The target is a minimum direct gap of 5.753 eV for Li2TaNbO6 (C2), within 0.010 eV, and the variable to adjust is the biaxial strain in the (100) plane. Each run was a calculation with HSE06@PBE in GPAW. The geometries come from an earlier relaxation with r2SCAN. Only a fixed set of settings was available for the calculations, namely -1, 0, +1 and +2 %, so the answer has to be one of these.

The search began with a run at +1 %, giving 5.887 eV. The value is above the target, but with only one result the direction is unclear, so I tried 0 % next, which gives 5.759 eV. As this falls within the tolerance, no further runs were needed.